# Finding the pressure that gives CoRuSi2 (P4mm) the change in volume per atom we want

Suppose we want the change in volume per atom of CoRuSi2 (P4mm) to be -2.6 %, give or take 0.2 %. What pressure is needed? Calculations with PBE, using VASP 6.6.1, will tell us. Runs are possible at 3, 6, 9 and 12 GPa, and at no other settings in between or beyond these.

Starting at 3 GPa, we obtain -1.4 %.

Our first run sat at one end of the range of settings, and the value it gave was too high. The only way forward is towards the other end, so we try 6 GPa next and obtain -2.7 %.

That falls within the tolerance, and the search is complete.

If we interpolate between runs, the value would be exactly -2.6 % at roughly 5.77 GPa.